We are looking for a crystal among 11 crystals that contain barium with a band gap of 1.171 eV, give or take 0.200 eV. Each candidate is calculated in turn with HSE06@PBE in GPAW. These calculations start from structures that had already been relaxed with PBE. The table below gives the mean atomic mass of each candidate, which is known beforehand.

```
candidate,mean atomic mass (u)
BaSrH3NO6 (P-6),28.2
BaSrI2O (Ima2),98.9
BaMgF4 (Pmn2_1),39.6
Ba2LaTaO6 (C2/m),69.1
Cs2Ba2Br3Cl3 (P-4m2),88.7
BaCdPbO4 (I4mm),74.4
Cs2Ba2I3Cl3 (Pmmm),102.8
BaCaHf2O6 (P4/mmm),63.0
BaPbO3 (Imma),78.5
BaLiLaHf3O9 (P3m1),64.2
BaSrMg4Bi4 (P-3m1),115.8
```

The choice is guided by a trend seen in earlier results for crystals that contain barium: the ones with a higher mean atomic mass mostly have a smaller band gap. Starting with Cs2Ba2Br3Cl3, we get 5.193 eV. To bring the value down, we choose a crystal with a higher mean atomic mass, namely BaSrMg4Bi4 (115.8 u). The result is 1.002 eV. The result falls inside the tolerance, so this crystal is the one we were after.